### Finding the biaxial strain in the (11-20) plane that gives Ge3Sn (P3m1) a prescribed volume per atom

The question to be answered is at which biaxial strain in the (11-20) plane the volume per atom of Ge3Sn (P3m1) reaches 26.393 Å³, within 0.030 Å³. It is answered by calculations with r2SCAN in VASP 6.6.1. Calculations can be carried out at the following settings only: 0, +0.5, +1 and +1.5 %.

First, the calculation is carried out at 0 %. The result is 25.801 Å³. It is known that stretching a crystal usually gives it more volume. With the current value too low, the setting is therefore moved to +1 %, and 26.198 Å³ is obtained. Drawing a straight line through the two most recent results places the target at about +1.49 %. The calculation is carried out at +1.5 %, the setting closest to this, giving 26.399 Å³. The target of 26.393 Å³ is thus met within the tolerance, and the search is complete after three runs.